Calculations with PBEsol in VASP tell us at which pressure the mean nearest-neighbour distance of HgPbTeSe (P4/mmm) equals 2.8995 Å within 0.0040 Å. The available runs use 0, 2, 4 and 6 GPa, and nothing lies in between.

Starting at 0 GPa, we find 2.9511 Å.

The current result is too high. Since pressure usually brings the atoms closer together, the next run moves to 2 GPa, which gives 2.9245 Å.

Drawing a straight line through the last two results, we expect the target at about 3.9 GPa. The closest setting we can use is 4 GPa, which yields 2.9008 Å.

With this value inside the tolerance, no further run is needed.